The search looked for a band gap of 2.527 eV, within 0.200 eV, among 12 crystals that contain magnesium. Each candidate was calculated in turn in VASP at the HSE06 level. All crystals were taken in structures that had already been relaxed with PBE. The mean atomic mass was already known for each candidate and is listed below.

| candidate | mean atomic mass (u) |
|---|---|
| Mg2ZrGeO6 (R3) | 30.85 |
| MgSiO3 (R-3) | 20.08 |
| MgCdSeS (Pmm2) | 61.94 |
| MgZn7O8 (P3m1) | 38.12 |
| Mg2Si (antifluorite) | 25.56 |
| BaNa2MgN2O8 (P-3) | 25.97 |
| Li2MgI4 (P-42m) | 77.97 |
| MgAlGaO4 (R3m) | 26.43 |
| MgHg2Te2Se (I-4m2) | 126.61 |
| MgS (rock salt) | 28.18 |
| BaMg2Sb2 (P-3m1) | 85.89 |
| Mg2SiGeO6 (R3) | 24.53 |

Among crystals that contain magnesium, a higher mean atomic mass had mostly gone with a smaller band gap in earlier results. The choice was guided by this.

MgAlGaO4 was calculated first. Its band gap was 4.435 eV.

Since the value exceeded the target, the next candidate was MgZn7O8, with a higher mean atomic mass of 38.12 u. Its result was 2.545 eV.

This crystal matched the target of 2.527 eV, and the search was ended after two runs.